# Setting share of Zn replaced by Cd to reach a chosen volume per atom in MgZnSeS (R3m)

The aim is to find the share of Zn replaced by Cd at which MgZnSeS (R3m) attains a volume per atom of 23.3 Å³ (tolerance 0.2 Å³). Calculations with PBE in GPAW are used to answer this. Calculations are available only at the following settings: 0, 33.3, 66.7 and 100 %.

At 33.3 %, the initial calculation yields 24.2 Å³. The first value lies above the target. To determine which way to proceed, a second calculation is made at 100 %, giving 26.3 Å³. The straight line through the previous two results meets the target at about 5 %. Taking the nearest available setting, 0 %, the value obtained is 23.3 Å³. The value is sufficiently close to the target of 23.3 Å³, and the search is complete after three runs.